## The density of crystals of space group P6_3/mmc and a search for a chosen value

We are looking for a crystal among 10 crystals of space group P6_3/mmc whose density is 7.900 g/cm³ to within 0.200 g/cm³. The density is calculated for one candidate after another, using PET-OMat-S in UPET.

The mean atomic mass is already known for every candidate and is listed in the table below.

```
candidate  mean atomic mass (u)
RbMgF3                     33.4
ScInS2                     56.0
Ni2Sn                      78.7
InCoNi                     77.5
Co                         58.9
LiC                         9.5
Ag3As                      99.6
MgAg3                      87.0
CeNiSn                    105.8
KZnAs                      59.8
```

A useful guide here comes from earlier results for crystals of space group P6_3/mmc. In these, a higher mean atomic mass is mostly found together with a higher density, and we chose candidates accordingly. The calculation for KZnAs, the first candidate, gives 3.621 g/cm³. Since we are below the target, we look for a higher mean atomic mass. For Ag3As it is 99.6 u, and the result is 9.146 g/cm³. A linear estimate from the last two results points to a mean atomic mass of roughly 90.6 u. Among the crystals not yet calculated, MgAg3 is nearest at 87.0 u, and we obtain 8.037 g/cm³. With this result the crystal meets the requirement, and the search stops.